This section describes a search among 12 crystals of space group I4/mmm for a volume per atom of 24.2 Å³, with a tolerance of 0.8 Å³. Calculations are performed with MACE-MPA-0+D3(BJ) in MACE 0.3.16, one candidate at a time. The following table gives the known mean atomic mass of every candidate.

| candidate | mean atomic mass (u) |
|---|---|
| C | 12.0 |
| Mg3Zn2O5 | 28.4 |
| Cs2CdF4 | 64.9 |
| HgBr | 140.2 |
| CsAuCl3 | 87.2 |
| Ge | 72.6 |
| Nb2PbAs2O9 | 49.1 |
| Cs2MnF4 | 56.7 |
| SrO2 | 39.9 |
| AlO | 21.5 |
| Ba3Lu2O6 | 78.0 |
| NbCrF6 | 32.4 |

The choice of candidates is guided by earlier results for crystals of space group I4/mmm, in which a higher mean atomic mass mostly goes with a larger volume per atom.

The calculation of AlO is carried out first and gives 12.3 Å³. This result is below the target, so a crystal with a higher mean atomic mass is taken next: Ge, whose mean atomic mass is 72.6 u. It gives 24.4 Å³. With this result inside the tolerance, the crystal is identified as the one sought, after two runs.